For LaMgNi4 (F-43m), we look for the biaxial strain in the (001) plane that brings the density to 7.479 g/cm³, allowing a deviation of 0.020 g/cm³, and we do so by running PBEsol calculations in VASP. In answering this, we are restricted to the settings at which a run can be made, namely -3, -1.5, 0, +1.5 and +3 %.

Our first run is made at 0 % and returns 7.620 g/cm³.

So far the result is too high. Physics tells us that stretching a crystal usually lowers its density, and following that hint we move to +1.5 %, where the value comes out at 7.523 g/cm³.

Going on in the same direction, to +3 %, because the last step did not go far enough, we obtain 7.429 g/cm³.

The search ends without a setting that hits the target. The results for the neighbouring settings +1.5 % and +3 % bracket 7.479 g/cm³, but neither lies within the tolerance. Interpolating linearly between them, the target would be reached at about +2.2 %, while the closest actual result is that of +1.5 %, 7.523 g/cm³.